## Strain along [100] under uniaxial stress required for a target transverse strain in Al3P2N (C222)

The question addressed is at which strain along [100] under uniaxial stress the transverse strain of Al3P2N (C222) comes to -0.44 %, within 0.06 %. It is answered with PBEsol calculations in VASP 6.6.1. Calculations can be carried out at -2, -1, +1 and +2 % and at no other settings.

A value of 0.34 % results from the initial run at -1 %. The value obtained so far is too high. Since a crystal that is stretched in one direction usually shrinks across it, +1 % was run next, and -0.33 % was obtained. The last step went the right way but not far enough, so +2 %, further on, is run next. It gives -0.65 %. The search ends without a setting being found. The results for +1 % and +2 %, which are neighbours among the available settings, enclose -0.44 %, yet both lie outside the tolerance. +1 % comes closest, at -0.33 %. By linear interpolation, -0.44 % would be reached at about +1.3 %.